Finding the biaxial strain in the (001) plane that gives K3SbS4 (Cmc2_1) a wanted effective hole mass

At what biaxial strain in the (001) plane does K3SbS4 (Cmc2_1) have an effective hole mass of 1.903 mₑ, to within 0.030 mₑ? I find out with calculations in VASP, using PBE. Calculations can be done at -1, 0, +1 and +2 % and at no other settings.

At 0 % the result is 1.625 mₑ.
The value is below the target. A single run does not tell me the direction, so I try +2 % next and get 2.003 mₑ.
The target lies between the results at 0 % and +2 %, so I run next at +1 %, between the two. It gives 1.896 mₑ.
The result falls inside the tolerance, and I stop the search at this point.